**Matching a required band gap within a set of films that contain cadmium**

Using PBEsol in GPAW, calculate the band gap of 11 films that contain cadmium one by one until one comes to 0.360 eV within 0.060 eV.

Previously calculated mean nearest-neighbour distance per candidate:

| candidate | crystal structure | film | mean nearest-neighbour distance (Å) |
|---|---|---|---|
| CdS(10-10) | NiAs type | 13.2 Å | 2.6716 |
| Cd3Br4F2(100) | I4/mmm | 11.9 Å | 2.3983 |
| Cd2PI(11-20) | P3m1 | 6.5 Å | 2.5516 |
| CdPb(11-20) | WC type | 5.1 Å | 3.0630 |
| MgCdS2(001) | – | 10 Å, Cd at the surface | 2.6159 |
| CdGeP2(110) | I-42d | 6.1 Å | 2.3462 |
| Zn2Al10Cd3(100) | – | 7 Å, Zn at the surface | 2.7292 |
| Cd3Te2Se(010) | Imm2 | 6.7 Å | 2.6710 |
| Cd3Se2S(001) | Immm | 17.7 Å | 2.7010 |
| ZnCd2Te3(100) | I-4m2 | 9.0 Å | 2.6809 |
| Li2TlCd(110) | F-43m | 4.8 Å | 2.8635 |

For films that contain cadmium, a larger mean nearest-neighbour distance has mostly gone with a smaller band gap in earlier results. This guides the choice here.

1. For Cd3Br4F2(100), taken first, the calculated band gap is 1.778 eV.
2. That is above the target. Moved to a larger mean nearest-neighbour distance with Li2TlCd(110), at 2.8635 Å. Result: 0.000 eV.
3. A straight line through the last two results puts the target at a mean nearest-neighbour distance of about 2.7693 Å. Nearest of those left is Zn2Al10Cd3(100), at 2.7292 Å, and it gives 0.000 eV.
4. That is below the target. Moved to a smaller mean nearest-neighbour distance with MgCdS2(001), at 2.6159 Å. Result: 0.328 eV.

Match found: this is the crystal that was looked for. Search closed.